Target: a band gap of 2.8 eV, within 0.1 eV, among 14 crystals of space group R32. Candidates are run one by one with PBE in SIESTA 5.4.2. Known mean atomic masses of the candidates:

```json
[
  {"candidate": "ZrAl2PbO6", "mean atomic mass (u)": 44.84},
  {"candidate": "CdPbO3", "mean atomic mass (u)": 73.52},
  {"candidate": "Zn5Pb", "mean atomic mass (u)": 89.02},
  {"candidate": "W3P2C", "mean atomic mass (u)": 104.25},
  {"candidate": "NaLiTa2O6", "mean atomic mass (u)": 48.78},
  {"candidate": "CaHfAl2O6", "mean atomic mass (u)": 36.85},
  {"candidate": "Ni3Se2", "mean atomic mass (u)": 66.80},
  {"candidate": "HfZnO3", "mean atomic mass (u)": 58.37},
  {"candidate": "LiNb2AgO6", "mean atomic mass (u)": 39.66},
  {"candidate": "SrZrAl2O6", "mean atomic mass (u)": 32.88},
  {"candidate": "AlInSe3", "mean atomic mass (u)": 75.74},
  {"candidate": "BaSc2ZrO6", "mean atomic mass (u)": 41.45},
  {"candidate": "LaScAl2O6", "mean atomic mass (u)": 33.38},
  {"candidate": "LaAl2BO6", "mean atomic mass (u)": 29.97}
]
```

Guide for crystals of space group R32, from earlier results: a higher mean atomic mass mostly comes with a smaller band gap.

The first candidate is CaHfAl2O6. Its band gap comes out at 3.8 eV. Too high, so next is NaLiTa2O6, with its higher mean atomic mass (48.78 u). It comes out at 2.9 eV. This is the crystal the search was for, and no further candidate is checked.